Finding the pressure that gives TiNb4C2N3 (R-3m) its wanted mean nearest-neighbour distance

The task: find the pressure that gives TiNb4C2N3 (R-3m) a mean nearest-neighbour distance of 2.1900 Å, within 0.0010 Å. We use PBE in VASP. Only the settings 0, 2.5, 5 and 7.5 GPa are available for a run, and the search stays within them.

A first run at 0 GPa returns 2.1990 Å. So far the value is too high. We know that pressure usually brings the atoms closer together. This points to 2.5 GPa as the next setting, and it yields 2.1932 Å.

From a straight line through the last two points, the target lies at about 3.9 GPa. The nearest setting, 5 GPa, gives 2.1873 Å. Since 2.1900 Å falls between the results of the adjacent settings 2.5 GPa and 5 GPa, and both lie outside the tolerance, no setting succeeds. The nearest is 5 GPa with 2.1873 Å. A linear estimate puts the target at roughly 3.9 GPa.